Determination of the biaxial strain in the (001) plane that gives LaAlO3 (cubic perovskite) the required strain normal to the plane

The biaxial strain in the (001) plane is varied until the strain normal to the plane of LaAlO3 (cubic perovskite) equals 1.50 % to within 0.10 %. Each run is a calculation with PBE in Quantum ESPRESSO. Runs can be carried out at -2, -1, +1 and +2 % only.

An initial calculation at -1 % yields 0.77 %.

At this stage the result is too low. It is known that a crystal that is stretched in a plane usually gets thinner across it. The search therefore moves to -2 %, where the calculated value is 1.56 %.

The deviation from 1.50 % is within the tolerance. The search is therefore complete after two runs.

Interpolation between the calculated points places the exact value of 1.50 % at approximately -1.92 %.